Adjusting the volume per atom of SiS2 (CdI2 type) by pressure

We want to find the pressure at which the volume per atom of SiS2 (CdI2 type) comes to 17.5 Å³, to within 0.1 Å³, and use LDA calculations in ABINIT for this purpose. We cannot choose the setting freely, because runs are possible only at 0, 2, 4 and 8 GPa.

At 2 GPa, the starting point, the result is 16.6 Å³. As pressure lowers the volume per atom, and the present value is too low, the search moves towards 0 GPa. With this setting we obtain 17.5 Å³. This agrees with the target within the tolerance, which concludes the search.